At which strain along [100] under uniaxial stress does the minimum direct gap of Si2GeO6 (C2) reach 4.79 eV, within 0.01 eV? We answer this with PBE calculations in VASP 6.6.1. Settings available for runs: -2.4, -1.2, 0, +1.2 and +2.4 %. Intermediate values are not covered.

The first run, at 0 %, gives 4.75 eV. This falls short of the target. A run at +2.4 % is needed to see which way to go, and it yields 4.69 eV.

A linear estimate from the last two points puts the target near −1.6 %. We run at −1.2 %, the closest setting, and get 4.77 eV. A straight line through the last two runs reaches the target at about −2.1 %. The nearest available setting is −2.4 %, which gives 4.79 eV. This matches the target of 4.79 eV within tolerance. The search stops after four runs.

The following table gives every run from this page in the order it was made.

```
strain (%)  minimum direct gap (eV)
0                              4.75
2.4                            4.69
−1.2                           4.77
−2.4                           4.79
```